## Locating the biaxial strain in the (001) plane at which AgAu2 (Immm) reaches a target mean nearest-neighbour distance

Target: a mean nearest-neighbour distance of 2.827 Å for AgAu2 (Immm), within 0.009 Å. Variable: biaxial strain in the (001) plane. Method: PBEsol in VASP 6.6.1. The available settings are limited to -4.5, -3, -1.5 and 0 %.

Starting at 0 %, the calculation gives 2.854 Å. The result so far is too high, and stretching a crystal usually moves its atoms apart. This points to −1.5 %, which gives 2.811 Å. Settings −1.5 % and 0 % are neighbours, and the target 2.827 Å falls between their results. Both lie outside the tolerance, so no setting is accepted. −1.5 % comes closest, with 2.811 Å. By linear interpolation the target corresponds to roughly −0.9 %.